For MoSnSe2S2 (P3m1), the biaxial strain in the (0001) plane giving a density of 5.38 g/cm³ (within 0.01 g/cm³) is determined by a series of rVV10 runs in the unnamed plane-wave code. No settings other than -0.75, 0, +0.75 and +1.5 % were considered in the runs.

The search is started at −0.75 %, which gives 5.46 g/cm³. It is known that stretching a crystal usually lowers its density. As the current value is too high, 0 % is run next and gives 5.42 g/cm³. A straight line through the last two runs reaches the target at about +0.75 %. The nearest available setting, +0.75 %, gives 5.38 g/cm³. The target of 5.38 g/cm³ is met within the tolerance, and the search is stopped.